This section follows a search through 14 crystals of space group Pm-3m that contain nitrogen for a Young's modulus of 358.86 GPa, with a tolerance of 10.00 GPa, where each candidate was calculated in turn with PET-MAD-S 1.6 in UPET. For each candidate, the formation energy is already known from previous calculations and is shown below.

| candidate | formation energy (eV/atom) |
|---|---|
| Zr4C3N | -1.329 |
| Ti3InN4 | -1.259 |
| Lu4PN3 | -1.763 |
| Ti4BN3 | -1.671 |
| ZrIn3N4 | -0.372 |
| Sc3InN4 | -1.635 |
| Zr4CN3 | -1.786 |
| Y3InN4 | -1.487 |
| Hf4C3N | -1.379 |
| Ti4C3N | -1.311 |
| Hg3NF3 | -0.641 |
| Mg3GaN | -0.486 |
| Sc3HfN4 | -2.212 |
| La3AlN | -0.913 |

Among crystals of space group Pm-3m that contain nitrogen, a higher formation energy has mostly gone along with a lower Young's modulus in earlier results, which served as a guide in this search.

1. The search begins with ZrIn3N4, which gives a Young's modulus of 270.68 GPa.
2. Being too low, the result leads to Hg3NF3, a candidate with a lower formation energy of -0.641 eV/atom. Its calculation gives 56.18 GPa.
3. That Hg3NF3 moves the result away from the target shows that the formation energy is not the only factor at work, and the search carries on. Since the result lies below the target, the next candidate has a lower formation energy. It is Zr4CN3, at -1.786 eV/atom, and it gives 361.66 GPa.

This is the crystal that was sought, and the search ends here.